For BaF2 (fluorite), find the biaxial strain in the plane normal to [001] at which the shortest interatomic distance comes to 2.634 Å within 0.001 Å. Each run is a calculation with PBEsol in the unnamed code. Runs can be done only at -2.59, -1.43, -1.16 and 0 %.

Run one is made at 0 % and gives 2.658 Å.

The value so far is too high. Since stretching a crystal usually moves its atoms apart, the next setting is -1.43 %, which gives 2.644 Å.

The straight line through the last two points meets the target near -2.45 %. Next, then, is -2.59 %, with 2.635 Å.

That result is close enough to the target of 2.634 Å, and the search stops after three runs.